The task is to find which of 10 crystals of space group Pmm2 that contain nitrogen reaches a mean nearest-neighbour distance of 2.236 Å ±0.007 Å. Candidates are run one by one with SevenNet-0 in SevenNet 0.13.0.

Each candidate's mean atomic mass is known in advance:

```
candidate  mean atomic mass (u)
Cr2WMoN4                   55.0
Al7GaN8                    23.2
Zr2TaNbN4                  64.0
HfTiMo2N4                  59.3
Cr2RuMoN4                  44.6
In4AsN3                    72.0
NbCr2MoN4                  43.6
ZrMoN2                     53.8
NbMoN2                     54.2
TaNb3N4                    64.5
```

Going by past results for crystals of space group Pmm2 that contain nitrogen, those with a higher mean atomic mass mostly show a larger mean nearest-neighbour distance, and the candidate is chosen accordingly.

Starting with ZrMoN2: 2.228 Å.

Too low. A higher mean atomic mass should help, so the next candidate is Cr2WMoN4, with a mean atomic mass of 55.0 u. It gives 2.112 Å.

The result of Cr2WMoN4 moved away from the target, so the mean atomic mass is only part of the picture. As the value fell short of the target, In4AsN3, whose mean atomic mass is higher at 72.0 u, was calculated next and gave 2.262 Å.

A straight line through the last two results puts the target at a mean atomic mass of about 69.1 u. Closest among those left is TaNb3N4 (64.5 u), which gives 2.231 Å.

It matches 2.236 Å, which ends the search after four runs.